Selecting from crystals that contain aluminium by transverse speed of sound

The search covers 12 crystals that contain aluminium, and ends when a candidate with a transverse speed of sound of 2.059 km/s, within 0.100 km/s, is found. Each PET-MAD-S 1.6+D3(BJ) calculation is done in UPET. The mean nearest-neighbour distance of each candidate, known from earlier calculations, is listed below.

```
candidate   structure  mean nearest-neighbour distance (Å)
Al4SbAs3         Amm2                                2.478
Al3GaB2N6          P1                                1.690
Al5SbAs3P        Imm2                                2.455
GaAlN2           P3m1                                1.904
AlCuTe2          P3m1                                2.558
Al4GaInN6          P1                                1.907
Al2InP2N         P3m1                                2.240
AlGaInN3         P3m1                                1.942
AlGa4P5           R3m                                2.348
Al2SbAs         P-4m2                                2.526
Al4BSb5          Imm2                                2.513
ScAlGa2Se6         R3                                2.517
```

In earlier results for crystals that contain aluminium, those with a larger mean nearest-neighbour distance have mostly had a lower transverse speed of sound. This trend, which holds for crystals that contain aluminium, is used to guide the choice.

The first candidate is AlGaInN3, with a transverse speed of sound of 3.914 km/s. Since this lies above the target, the next candidate is Al5SbAs3P, with a larger mean nearest-neighbour distance of 2.455 Å. It gives 3.229 km/s. Too high, so Al2SbAs is chosen next for its larger mean nearest-neighbour distance of 2.526 Å. Its result is 2.876 km/s. The value is above the target. The next candidate has a larger mean nearest-neighbour distance: AlCuTe2, at 2.558 Å, which gives 1.995 km/s. This crystal is therefore the one that was looked for, and no further candidates need checking.